Which of 11 crystals of four elements reaches a transverse speed of sound of 1.5 km/s, within 0.1 km/s? We answer this with MACE-MPA-0+D3(BJ) in MACE 0.3.16, calculating one candidate at a time.

We already know the mean atomic mass of every candidate, as the following table shows.

| candidate | mean atomic mass (u) |
|---|---|
| LiHf2BiO6 (C2/m) | 67 |
| BaBrClO6 (Cc) | 39 |
| YSc2In2N5 (Immm) | 48 |
| Ba3HfSn2O9 (P-3m1) | 65 |
| AlFeBi2O6 (R3) | 60 |
| Hf2TiSnO8 (P2) | 54 |
| Al4Ga2As3P3 (Pm) | 47 |
| NaLiTa2O6 (Fm-3m) | 49 |
| Cs2Sn2I3Br3 (Pmmm) | 112 |
| SiGeSn2O8 (Cmm2) | 39 |
| Ba2TaBiO6 (Fm-3m) | 76 |

This trend holds for crystals of four elements in earlier results: as the mean atomic mass gets higher, the transverse speed of sound mostly gets lower. It guides which candidate comes next.

1. For LiHf2BiO6, the first candidate, the calculation yields 1.8 km/s.
2. The result exceeds the target. We pick Ba2TaBiO6, with a higher mean atomic mass of 76 u, and obtain 2.6 km/s.
3. The rule of thumb fails for Ba2TaBiO6, whose result moves away from the target. Other factors besides the mean atomic mass matter. Since the value is too high, we move to a higher mean atomic mass and calculate Cs2Sn2I3Br3 (112 u), which yields 1.5 km/s.

The result falls within the tolerance of the target, so this crystal is the one sought, found after three runs.